### Screening of crystals of space group R-3m for a specified isotopically pure lattice thermal conductivity at 300 K

We require a crystal, from 10 crystals of space group R-3m, whose isotopically pure lattice thermal conductivity at 300 K is 5.5 W/(m K) (tolerance 0.6 W/(m K)). Each candidate is calculated in turn with VASP 6.6.1 at the PBEsol level. Values of transverse speed of sound from earlier calculations are available for all candidates and are given here.

```
candidate   transverse speed of sound (km/s)
K4ZnP2                                   2.1
RbLaS2                                   2.4
ScAl2GaN4                                5.8
ScAl2InN4                                5.2
CuRhO2                                   2.5
MgCdSe2                                  2.5
Mg2GaIn3O8                               3.3
Y2ScGaN4                                 3.8
K4ZnAs2                                  1.8
KLaO2                                    2.8
```

Earlier results for crystals of space group R-3m show that those with a higher transverse speed of sound mostly have a higher isotopically pure lattice thermal conductivity at 300 K. This guides the choice of candidates.

The first candidate is K4ZnP2, with an isotopically pure lattice thermal conductivity at 300 K of 1.3 W/(m K). The value falls short of the target. We therefore moved to RbLaS2, whose transverse speed of sound is higher at 2.4 km/s, and obtained 3.1 W/(m K). The straight line through the two latest results meets the target at a transverse speed of sound of about 2.8 km/s. Among the remaining crystals KLaO2, with 2.8 km/s, is closest, and its result is 4.8 W/(m K). From the last two results, a linear estimate puts the target at a transverse speed of sound of roughly 3.0 km/s. Among those left, Mg2GaIn3O8 is nearest with 3.3 km/s. It yielded 16.4 W/(m K). Search closed after four runs. On the results to date and the rule used to guide the search, the required crystal should have a transverse speed of sound between 2.8 km/s and 3.3 km/s. None of the candidates not yet tried falls within that range. The nearest result was that of KLaO2, at 4.8 W/(m K).